**Finding, among zinc vacancies, a crystal that meets a required defect formation energy**

This section follows a search among 11 zinc vacancies for a defect formation energy of 3.71 eV, within 0.20 eV, in which the candidates are calculated one at a time with PET-OMat-S in UPET. As a starting point, the following table lists the outward shift of the neighbours for each candidate, as known from earlier calculations.

| candidate | crystal structure | defect | mean outward shift of neighbours (Å) |
|---|---|---|---|
| ZnGa2O4 | spinel | Zn vacancy, cell of 27 atoms | 0.116 |
| ZnGeCl6 | – | Zn vacancy, sheet, cell of 31 atoms | 0.024 |
| Ca2ZnN2 | I4/mmm | Zn vacancy, cell of 24 atoms | 0.208 |
| ZnO | zinc blende | Zn vacancy, cell of 31 atoms | 0.221 |
| NaZnAs | P4/nmm | Zn vacancy, +2.25% biaxial strain in the (001) plane, cell of 23 atoms | 0.008 |
| Zn3CdAs8 | C222 | Zn vacancy (site 2 of 2), cell of 23 atoms | 0.029 |
| Mg2Zn5O7 | R3m | Zn vacancy (site 3 of 5), cell of 41 atoms | 0.235 |
| HfZn2 | cubic Laves | Zn vacancy, cell of 23 atoms | −0.089 |
| ZnSiH6 | Imma | Zn vacancy, cell of 31 atoms | 0.096 |
| BaZn2P2 | I4/mmm | Zn vacancy, cell of 24 atoms | 0.084 |
| Zn5CdSe3S3 | P3m1 | Zn vacancy (site 3 of 5), cell of 35 atoms | 0.094 |

In earlier results for zinc vacancies, the outward shift of the neighbours and the defect formation energy have mostly risen together, so that a larger outward shift of the neighbours points to a higher defect formation energy. This serves as a guide for the search.

A first calculation, for the Zn vacancy in HfZn2, gives 1.36 eV.

The value is below the target, and the next candidate is therefore the Zn vacancy in Zn3CdAs8, whose outward shift of the neighbours of 0.029 Å is larger. Its result is 1.03 eV.

The result for the Zn vacancy in Zn3CdAs8 departs from the target, against the rule of thumb, which makes clear that the outward shift of the neighbours is not all that counts. The search proceeds nonetheless. Since the result falls short of the target, we turn to a larger outward shift of the neighbours and take the Zn vacancy in Ca2ZnN2, with 0.208 Å, which gives 3.57 eV.

The value lies within the tolerance, so this is the crystal the search was meant to find.